Matching a wanted electron affinity among films that contain cadmium

We have 12 films that contain cadmium and want one with an electron affinity of 5.214 eV, allowing 0.060 eV. Calculations with HSE06 in VASP are made for one candidate at a time. The crystal structures used here had been relaxed beforehand with PBE.

For each candidate, the table lists the band gap from earlier calculations.

```
candidate	crystal structure	film	band gap (eV)
CdO(110)	zinc blende	14.6 Å	1.352
MgCdS2(11-20)	P3m1	6.2 Å	3.551
CdS(11-20)	wurtzite	8.4 Å	2.842
Cd2AsCl(11-20)	P3m1	9.0 Å	1.448
LiCdAs(110)	half-Heusler	4.5 Å	1.667
Cd5Te3Se2(010)	Cm	4.6 Å	2.705
MgCd2Te3(11-20)	P3m1	7.0 Å	2.507
HgCdTe2(11-20)	P3m1	11.7 Å	1.508
Zn4CdTe5(100)	I-4m2	8.9 Å	2.402
KCdCl3(010)	Pnma	8.1 Å	5.070
ZnCdTe2(11-20)	P3m1	6.7 Å	2.688
ZnCdO2(11-20)	P3m1	6.9 Å	2.230
```

Earlier results for films that contain cadmium show that those with a larger band gap mostly have a smaller electron affinity. We use this to guide the choice. Our first candidate, KCdCl3(010), has an electron affinity of 3.045 eV. The value lies below the target. Moving to a smaller band gap, we calculate LiCdAs(110), whose band gap is 1.667 eV, and get 3.037 eV. Contrary to the rule of thumb, LiCdAs(110) took us further from the target. The band gap is evidently not the only factor, so we carry on. We fall short of the target, so the next candidate is Cd2AsCl(11-20), with a smaller band gap of 1.448 eV. Its result is 4.081 eV. Since we are below the target, we choose a crystal with a smaller band gap. CdO(110), at 1.352 eV, gives 5.194 eV. This is the crystal we were looking for, and the search ends here after four runs.